Calculations with GFN1-xTB in tblite are used to determine the share of P replaced by As at which GaAlP2 (P-4m2) has a lattice parameter c of 5.603 Å, within 0.003 Å. Because the runs were restricted to 0, 25, 50, 75 and 100 %, intermediate settings are not considered here.

A first calculation is made at 25 % and gives 5.591 Å. Because the value falls short of the target and one run gives no direction, the next calculation is made at 0 %, with the result 5.588 Å. The last step went the wrong way, so the next run is made on the other side, at 75 %. The result is 5.623 Å. The target lies between the results at 25 % and 75 %, so the next run is made at 50 %, between the two. It gives 5.604 Å. With this value inside the tolerance, no further runs are needed. An interpolation between the calculated points places exactly 5.603 Å at about 48.1 %.